Using CP2K 2026.2 and rev-vdW-DF2, a series of runs was performed on WMoS4 (single layer) to locate the biaxial strain in its plane at which its mean nearest-neighbour distance equals 2.435 Å within 0.002 Å. The setting may take the values -1.5, 0, +1.5 and +3 % and no others.

Starting at 0 %, the calculation returns 2.413 Å.

The result up to this point is too low. Given that stretching a crystal usually moves its atoms apart, the setting +1.5 % is taken next, and it gives 2.423 Å.

According to a straight line through the last two values, the target should be met at roughly +3.3 %. The run at +3 %, the nearest setting available, gives 2.434 Å.

The tolerance is satisfied with this run, which concludes the search after three runs.